Calculations with VASP at the TASK level were carried out candidate by candidate to find which of 13 films that contain oxygen has an electron affinity of 1.478 eV within 0.200 eV. Prior to these calculations, all structures were relaxed with HSE06.

The following table collects the band gaps of the candidates, which are known from earlier calculations.

| candidate | crystal structure | film | band gap (eV) |
|---|---|---|---|
| NbAlO4(010) | P2_12_12 | 4.9 Å | 3.8 |
| MgNiO3(0001) | R-3 | 13.5 Å | 1.2 |
| MoO2(111) | fluorite | 8.5 Å | 0.9 |
| In2O3(11-20) | R-3c | 11.0 Å | 1.9 |
| SrGeTeO6(11-20) | P312 | 10.2 Å | 3.2 |
| MgGeO3(10-11) | R-3 | 12.3 Å | 4.5 |
| Sr2SnO4(110) | Cmce | 13.0 Å | 4.1 |
| ScVO4(001) | I4_1/a | 13.2 Å | 3.2 |
| HfO2(101) | P4_2/nmc | 14.6 Å | 5.6 |
| Sr3Al2O6(101) | I4/mmm | 3.7 Å | 4.4 |
| ScTaO4(110) | P2/c | 11.0 Å | 4.5 |
| TiO2(101) | I4_1/amd | 14.0 Å | 3.3 |
| Ba3ZnN2O(110) | P4/mmm | 14.4 Å | 1.3 |

The choice among the candidates is guided by earlier results for films that contain oxygen, in which a larger band gap mostly came with a smaller electron affinity. The search starts with In2O3(11-20), which yields an electron affinity of 4.766 eV. As the result is too high, MgGeO3(10-11) was taken next because of its larger band gap, 4.5 eV, and it gives 1.597 eV. This crystal is therefore the one that was looked for, and the search ends after two runs.